The task is to find the share of Ca replaced by Sr at which CaGaGeH (P3m1) has a volume per atom of 17.52 Å³, to within 0.08 Å³. The calculations use PBEsol in the unnamed code. Only the settings 0, 33.3, 66.7 and 100 % are available for runs.

Starting at 66.7 % gives 18.03 Å³. This is too high, and one run does not show which way to go. A second run at 100 % gives 18.55 Å³. A straight line through the last two points hits the target at about 34 %. At 33.3 %, the closest available, we obtain 17.50 Å³. The result lies within the tolerance, and the target of 17.52 Å³ is met after three runs.